For MgZnO2 (R-3m), I'm looking for the biaxial strain in the (11-20) plane that gives a strain normal to the plane of 0.524 % ± 0.100 %, using PBEsol in CP2K 2026.2. For this check, the available settings are -1.5, -0.75, +0.75 and +1.5 %, so the answer has to come from one of those.

The first calculation, at -1.5 %, gives 1.071 %. A crystal that is stretched in a plane usually gets thinner across it. Given that the value is too high, -0.75 % is the sensible next setting, and it gives 0.519 %. This one is inside the tolerance, and the search ends with two runs.